The task is to find the pressure that brings the lattice parameter a of Al5GaAs6 (Pmm2) to 4.046 Å. A deviation of up to 0.002 Å is accepted. We use PET-OMat-S in UPET. The calculations can be done at 0, 0.5, 1 and 2 GPa only.

We start at 0 GPa. The result is 4.057 Å.

A value that is too high calls for a change of setting. Since pressure usually shortens the lattice parameters, the change went toward 0.5 GPa. This gave 4.047 Å.

This matches the target within the tolerance, so the search ends after two runs.